Among 13 crystals of space group P4/nmm, a crystal with an effective electron mass of 0.190 mₑ (tolerance 0.020 mₑ) is sought. Each candidate is calculated separately with PBEsol in VASP.

For each candidate, the band gap from earlier calculations is as follows.

| candidate | band gap (eV) |
|---|---|
| BaCdPF | 1.047 |
| NaCaSb | 0.931 |
| KMgBi | 0.462 |
| RbMgBi | 0.366 |
| CsMgBi | 0.552 |
| ZrSO | 0.598 |
| SrAgSF | 1.220 |
| SrIF | 4.314 |
| SrCdAsF | 0.938 |
| BaIF | 3.770 |
| HfPbN2 | 0.610 |
| LaTeF | 0.446 |
| NaSrP | 0.297 |

Earlier results for crystals of space group P4/nmm show that those with a larger band gap mostly have a larger effective electron mass. This guides the choice of candidates.

The first candidate is SrIF. Its effective electron mass is 0.375 mₑ.

The value is too high. BaIF, with its smaller band gap of 3.770 eV, is calculated next and yields 0.462 mₑ.

Contrary to the guiding assumption, BaIF gives a value further from the target. Band gap alone does not account for the result. Further candidates are calculated. Since the value exceeds the target, the search moves to a smaller band gap. BaCdPF, at 1.047 eV, gives 0.273 mₑ.

Above target. Selecting a smaller band gap: NaSrP, band gap 0.297 eV, result 0.086 mₑ.

Linear estimate: target at band gap ≈ 0.714 eV. Nearest remaining candidate: HfPbN2, band gap 0.610 eV. Result: 0.194 mₑ.

The value lies within the tolerance around the target of 0.190 mₑ, so this crystal is the one sought.